Finding a crystal of the right formation energy among crystals that contain cadmium

The task is to find which of 15 crystals that contain cadmium has a formation energy of -2.2717 eV/atom, within 0.0800 eV/atom. The formation energy is calculated for one candidate at a time, with PBEsol in SIESTA.

For reference, the table lists the volume per atom of each candidate, taken from earlier calculations.

| candidate | structure | volume per atom (Å³) |
|---|---|---|
| Cd3SnS4 | Pm-3m | 20.8 |
| InCdPS | R3m | 25.2 |
| ZnCdO2 | R3m | 13.9 |
| CdGeAs2 | Aem2 | 25.7 |
| Mg3CdO4 | P-43m | 13.1 |
| ZnCdGeO4 | Pmma | 11.8 |
| MgZn6CdO8 | Imm2 | 12.9 |
| NaLi5CdBr8 | Immm | 22.9 |
| CdHgSeS | P3m1 | 26.9 |
| CdZnS2 | P3m1 | 22.3 |
| MgSc4CdO8 | F-43m | 12.5 |
| CdHgTeS | Pmm2 | 29.7 |
| MgZn4CdO6 | Cm | 12.5 |
| ZnCdO2 | P-4m2 | 13.8 |
| Ga2CdSiAs4 | I-42m | 23.5 |

For crystals that contain cadmium, earlier results indicate that the volume per atom and the formation energy mostly rise together, with a larger volume per atom going with a higher formation energy. We let this guide the search.

We start with Cd3SnS4 and obtain a formation energy of -0.5827 eV/atom.

The value is too high. A smaller volume per atom should help, so we take MgSc4CdO8, whose volume per atom is 12.5 Å³, and obtain -3.2351 eV/atom.

A straight line through the last two results puts the target at a volume per atom of about 15.5 Å³. Of the candidates left, ZnCdO2 (R3m) comes nearest with 13.9 Å³, and it gives -1.2620 eV/atom.

Drawing a straight line through the last two results, we expect the target near a volume per atom of 13.2 Å³. The closest remaining candidate is Mg3CdO4 (13.1 Å³), which yields -2.2674 eV/atom.

The search is thus finished after four runs, since this crystal is the one we set out to find.